### Screening yttrium-doped crystals for a target change in volume per atom

Which of 11 yttrium-doped crystals has a change in volume per atom of 0.96 % within 0.20 %? The change in volume per atom is calculated with r2SCAN in VASP 6.6.1, one candidate at a time. The distance to the site's neighbours of each candidate, known from earlier calculations, is listed below.

| candidate | crystal structure | defect | mean distance to neighbours (Å) |
|---|---|---|---|
| ZrSi2 | Cmcm | Y-doped, cell of 30 atoms | 2.876 |
| HfSiC2 | R3m | Y-doped, +2.25% biaxial strain in the (0001) plane, cell of 28 atoms | 2.304 |
| MgO | rock salt | Y-doped, cell of 54 atoms | 2.206 |
| SrPd2Ge2 | I4/mmm | Y-doped, cell of 25 atoms | 3.379 |
| ZrMo2 | cubic Laves | Y-doped, cell of 24 atoms | 3.213 |
| Zn3CdO4 | Pm | Y-doped, cell of 32 atoms | 2.139 |
| HfSiO4 | Cmmm | Y-doped, cell of 24 atoms | 2.185 |
| ThSiO4 | I4_1/amd | Y-doped, cell of 48 atoms | 2.388 |
| BaO2 | I4/mmm | Y-doped, cell of 24 atoms | 2.569 |
| CaSi2 | R-3m | Y-doped, cell of 36 atoms | 3.058 |
| ScP | rock salt | Y-doped, cell of 32 atoms | 2.739 |

Among yttrium-doped crystals, a larger distance to the site's neighbours has mostly gone with a smaller change in volume per atom in earlier results. The choice is guided by this. The search begins with Y-doped HfSiO4, with a change in volume per atom of 3.07 %. A larger distance to the site's neighbours should lower the result, so Y-doped BaO2 (2.569 Å) is calculated next, giving -1.42 %. A linear estimate from the last two results places the target at a distance to the site's neighbours of about 2.365 Å. The closest remaining candidate is Y-doped ThSiO4, at 2.388 Å, which gives -0.93 %. Too low. The next candidate has a smaller distance to the site's neighbours: Y-doped MgO, at 2.206 Å, gives 4.32 %. A straight line through the last two results puts the target at a distance to the site's neighbours of about 2.322 Å. Of those left, Y-doped HfSiC2 (2.304 Å) comes nearest and gives 0.99 %. This result is within tolerance of the target, so this is the crystal sought.